## Tuning the Fermi velocity of Ta2SiGe (Pmmm) through the pressure

We searched for the pressure that gave Ta2SiGe (Pmmm) a Fermi velocity of 7.813 ×10⁵ m/s, within 0.010 ×10⁵ m/s. The calculations used PBE in GPAW. The answer had to come from runs at 0, 1.5, 3 and 6 GPa. Those were the only settings allowed.

At 0 GPa, the first run gave 7.759 ×10⁵ m/s. The first run had used the setting at one end of the range. Its result was too low. Only settings on one side were left. The next was 1.5 GPa. It gave 7.814 ×10⁵ m/s. This was within the tolerance. The search stopped.